### An electron affinity to order: picking from sheets that contain oxygen

The goal is a crystal with an electron affinity of 1.0 eV, within 0.2 eV, from a pool of 12 sheets that contain oxygen. Calculations with r2SCAN+rVV10, run in VASP, check the candidates one by one. All geometries had first been relaxed with PBE+D3(BJ), a different method from the one used here.

Earlier calculations supply one number per candidate, the band gap:

| candidate | form | band gap (eV) |
|---|---|---|
| PbO | 2 layers | 2.7 |
| AlHO2 | 3 layers | 5.2 |
| As2O3 | 2 layers | 3.9 |
| CuH2SO5 | 2 layers | 1.4 |
| SnO | 3 layers | 2.0 |
| MgPbO2 | 2 layers | 2.6 |
| BiIO | 3 layers | 1.9 |
| MnC2O6 | single layer | 2.0 |
| Li4I2O | 2 layers | 5.1 |
| Sb2Te2O | 2 layers | 0.5 |
| InBrO | 2 layers | 2.8 |
| SbBrO | single layer | 2.0 |

Within sheets that contain oxygen, earlier results link a larger band gap to a smaller electron affinity in most cases. That link steers the choice.

We begin with As2O3. Its electron affinity comes out as 2.4 eV. The value is above the target, so the next choice is Li4I2O, with a larger band gap of 5.1 eV, and it gives 1.2 eV. The value lies within the tolerance, which makes this crystal the answer to the search.